This section identifies a crystal among 14 crystals of space group R3m whose maximum zone-centre phonon frequency without LO shift equals 347 cm⁻¹ within 20 cm⁻¹. Each candidate is calculated in turn with PET-OMAD-S in UPET. The table below gives the mean nearest-neighbour distance of every candidate from earlier calculations.

```
candidate   mean nearest-neighbour distance (Å)
Si7Ge3                                   2.3681
Ge4TeSe3                                 2.6511
HgPbAsBr                                 2.6565
Si3GeSnC3                                1.9819
Si6SnC                                   2.1520
Sc3GaInN5                                2.2145
Ta2V2SiC3                                2.1673
Cd4HgRh2Si                               2.6436
Ga2AsP                                   2.3778
Al2In2Sb3N                               2.4510
VGaGeC                                   2.0772
Ge4SnTe2S3                               2.7162
TaVWC2                                   2.1043
HfTaC2                                   2.0747
```

The choice of candidates follows a trend seen in earlier results for crystals of space group R3m. In these, a larger mean nearest-neighbour distance usually comes with a lower maximum zone-centre phonon frequency without LO shift.

TaVWC2 comes first, with a calculated maximum zone-centre phonon frequency without LO shift of 703 cm⁻¹. To bring the value down, we move to Al2In2Sb3N, which has a larger mean nearest-neighbour distance (2.4510 Å). Its result is 701 cm⁻¹. A larger mean nearest-neighbour distance should lower the result, so we calculate Ge4SnTe2S3, with 2.7162 Å, and find 244 cm⁻¹. From a straight line through the two most recent results, the target corresponds to a mean nearest-neighbour distance of about 2.6564 Å. The closest remaining crystal is HgPbAsBr (2.6565 Å), with a result of 233 cm⁻¹. Against expectation, the result for HgPbAsBr is further from the target, so the mean nearest-neighbour distance gives only partial guidance. We keep searching. Since the result is too low, the next candidate has a smaller mean nearest-neighbour distance. Cd4HgRh2Si (2.6436 Å) gives 334 cm⁻¹. This crystal is therefore the one we look for, and the search ends.